This search aimed to find, among 11 crystals of space group P3m1, one whose transverse speed of sound came within 0.10 km/s of 1.32 km/s. Each candidate was calculated in turn with r2SCAN using the unnamed plane-wave code.

For all candidates, the mean atomic mass had already been established. It is listed below.

| candidate | mean atomic mass (u) |
|---|---|
| V2WCN2 | 54.3 |
| SiPbC2 | 64.8 |
| Nb2WCN2 | 68.3 |
| Ta2WCN2 | 97.6 |
| SiSnC2 | 42.7 |
| TaNbGe | 115.5 |
| In3AsP2 | 80.2 |
| TaVN | 82.0 |
| ZrHf2CN2 | 81.4 |
| CdHg2Te3 | 149.4 |
| Al3NiCu | 40.6 |

Earlier results for crystals of space group P3m1 showed that those with a higher mean atomic mass mostly had a lower transverse speed of sound, and this guided the choice of candidates.

The calculation for TaNbGe, the first candidate, gave 1.86 km/s. Since the result was too high, the next candidate was chosen with a higher mean atomic mass. This was CdHg2Te3 (149.4 u), which gave 1.38 km/s. This crystal therefore matched the target of 1.32 km/s, and the search was complete after two runs.